The formation energy of crystals that contain tungsten and the search for a target value

Here 16 crystals that contain tungsten are screened for a formation energy of −2.091 eV/atom, within 0.080 eV/atom. The formation energy of each candidate is computed separately with rev-vdW-DF2 in VASP 6.6.1. Earlier calculations give the mean nearest-neighbour distance of every candidate. These values are collected in the table below.

```
candidate   structure  mean nearest-neighbour distance (Å)
ZrWTe3Se         P3m1                               2.7538
WMoP2Br2        P-6m2                               2.5514
WSi2GeO8        I-42m                               1.7746
W3MoTe6Se2       Pmm2                               2.6701
WMoSe4          P-6m2                               2.5427
TaWSeS3          P3m1                               2.4673
W4TeSe4S3          Pm                               2.4844
ReWMoS6            Cm                               2.3971
TiWTe4             Cm                               2.7464
Zr2V3W4Mo        Cmm2                               2.6188
WMoSe3S        P2_1/m                               2.4759
WMo3O8          P-6m2                               2.0398
TaW2MoSe8        Pmm2                               2.5546
Pt3WSe7S         P3m1                               2.5180
WMo3O12            Cm                               1.7782
PtWSe4           P3m1                               2.5431
```

For crystals that contain tungsten, earlier results link mean nearest-neighbour distance and formation energy. Those with a larger mean nearest-neighbour distance mostly have a higher formation energy. This relation guides the choice.

Beginning with ReWMoS6, the calculated formation energy is −0.798 eV/atom.

Since the result is too high, WMo3O12 is chosen next for its smaller mean nearest-neighbour distance of 1.7782 Å. It yields −2.115 eV/atom.

The result meets the target of −2.091 eV/atom within the tolerance. This crystal is the one sought, and the search ends after two runs.